The pressure at which the Drude plasma energy of Al2Au (antifluorite) reaches 7.71 eV, within 0.02 eV, is determined from calculations with PBEsol in VASP 6.6.1. Runs can be carried out at 0, 5, 10 and 20 GPa and at no other settings.

A first run at 0 GPa gives 7.60 eV. With the first run placed at the extreme setting and its value too low, all remaining candidates lay on one side. Of these, 5 GPa was calculated next and yielded 7.71 eV. This is within the tolerance of the target, 7.71 eV, and the search was ended after two runs.